Which biaxial strain in the (100) plane gives TaNb5P6 (Amm2) a mean nearest-neighbour distance of 2.5069 Å, within 0.0010 Å? To find out, we ran PBEsol calculations in VASP 6.6.1 at several settings. The calculations are restricted to the following settings: -3, -2, -1 and 0 %.

We begin at 0 %, which yields 2.5216 Å. Because stretching a crystal usually moves its atoms apart, a result that is too high tells us which side of the range to try next. We therefore choose −1 % and obtain 2.5156 Å. Based on a linear estimate through the last two runs, the target should lie at about −2.5 %. At −2 %, the nearest available setting, the result is 2.5100 Å. Drawing a straight line through the two most recent points gives roughly −2.6 % for the target. The closest setting we can use is −3 %, and it yields 2.5048 Å. No available setting meets the tolerance. The neighbouring settings −3 % and −2 % give results on either side of the target of 2.5069 Å, but neither is close enough. The closer of the two is −3 %, at 2.5048 Å. A straight line between the two results reaches the target at about −2.6 %.